The question was which of 10 crystals with the antifluorite structure would give a maximum zone-centre phonon frequency without LO shift of 257.23 cm⁻¹, with a tolerance of 8.00 cm⁻¹. Candidates were calculated one after the other with PBEsol in GPAW 26.7.0. For each candidate, the bulk modulus was available from previous calculations. These values are listed here.

```
candidate,bulk modulus (GPa)
Mg2Pt,74.22
Al2Ru,134.23
Li2Se,35.49
Rb2Se,15.49
Al2Pt,138.19
Zn2Si,84.69
Mg2Pb,39.74
Al2Cu,103.41
Na2Se,25.57
K2Se,17.90
```

We used a trend seen in earlier results for crystals with the antifluorite structure: a higher bulk modulus mostly went with a higher maximum zone-centre phonon frequency without LO shift.

1. The first candidate was Al2Pt, whose maximum zone-centre phonon frequency without LO shift came out at 298.28 cm⁻¹.
2. That was too high, so a crystal with a lower bulk modulus came next: Al2Cu, whose bulk modulus was 103.41 GPa. It gave 286.50 cm⁻¹.
3. Drawing a straight line through the last two results gave a bulk modulus of about 16.99 GPa for the target. We chose K2Se, whose bulk modulus of 17.90 GPa was nearest among those left, and obtained 123.57 cm⁻¹.
4. A linear estimate from the last two results placed the target near a bulk modulus of 88.05 GPa. The closest remaining candidate was Zn2Si (84.69 GPa), which gave 252.63 cm⁻¹.

This was the crystal we had been looking for, and the search ended there.